At which pressure does the volume per atom of Sc (hcp) reach 24.273 Å³, within 0.090 Å³? Calculations with r2SCAN in the unnamed plane-wave code answer this. We can run at 0, 1.5, 3 and 4.5 GPa and at no other setting.

Starting at 3 GPa, we obtain 23.680 Å³.

The current value is too low. Pressure lowers the volume per atom, so 1.5 GPa is the next choice, and it gives 24.255 Å³. The result is within tolerance, which ends the search after two runs.